This search covers 11 crystals that contain germanium. The target is a Young's modulus of 150.15 GPa, within 7.00 GPa. We run PET-OMat-S in UPET 0.3.1 for one candidate at a time. Here is the volume per atom for each candidate, taken from earlier calculations.

```
candidate    structure  volume per atom (Å³)
Co3Ge2S2          R-3m                  13.9
VSiGe             I4mm                  13.9
Si3Ge4Sn3          R3m                  26.4
Ge2SnTe2Se        P3m1                  28.5
Ti3Co3Si2Ge      P-62m                  13.3
NiIrSiGe            Pm                  14.3
Si3GeC2           P3m1                  13.2
NiRuGe2         P2_1/m                  14.5
Li2CuGe          F-43m                  13.2
Ge2SnN4            R3m                  11.4
Be2Ge2As3P          Pm                  19.8
```

Earlier results for crystals that contain germanium show a pattern. Those with a larger volume per atom mostly have a lower Young's modulus. This guides our choice.

For NiIrSiGe, the first candidate, the Young's modulus is 189.02 GPa. The result is too high, so we go to a larger volume per atom. The next candidate is Be2Ge2As3P (volume per atom 19.8 Å³). We get 115.41 GPa. The result is too low. Next comes a crystal with a smaller volume per atom. We take NiRuGe2 (14.5 Å³) and get 150.55 GPa. The search ends here, after three runs. This is the crystal we looked for.